### Finding a crystal among crystals of space group C2/m that has the wanted density

To find a density of 2.3 g/cm³ within 0.2 g/cm³ among 12 crystals of space group C2/m, we calculated the candidates one at a time with PBEsol in VASP 6.6.1. Here is the mean atomic mass of every candidate, known beforehand:

```
candidate,mean atomic mass (u)
Mg,24.30
Sb2Se3,96.09
GaP,50.35
Al,26.98
TaSb2,141.49
Cs,132.91
La2Y4O9,51.83
LiHF2,11.49
C,12.01
CrBr2,70.60
NaI,74.95
Mg2C3,16.93
```

For crystals of space group C2/m, earlier results point to a rule: a higher mean atomic mass usually means a higher density. That guides the choice of candidates.

Starting with La2Y4O9, we get 6.1 g/cm³.

The result is above the target, so the next candidate should have a lower mean atomic mass. LiHF2, with 11.49 u, comes out at 2.3 g/cm³.

That fits, so the search stops with this crystal.